# How the share of Sn replaced by Pb sets the density of FeSn2 (I4/mcm)

Using SevenNet-l3i5 in SevenNet 0.13.0, we will search for the share of Sn replaced by Pb at which the density of FeSn2 (I4/mcm) comes to 10.42 g/cm³, allowing a deviation of 0.20 g/cm³. Before you choose, check which settings are available. The calculations exist only for 0, 25, 50, 75 and 100 %.

Starting at 50 %, the result is 10.07 g/cm³. Since the result is too low and a single run cannot show the direction, we try 100 % next, which gives 11.66 g/cm³. The runs at 50 % and 100 % enclose the target, so we try 75 % between them. The result is 10.93 g/cm³. Here no available setting hits the target. Between 50 % and 75 %, two neighbours, the results fall on either side of 10.42 g/cm³, and both miss the tolerance. The nearest result comes from 50 %: 10.07 g/cm³. A straight-line estimate puts the target at about 60 %.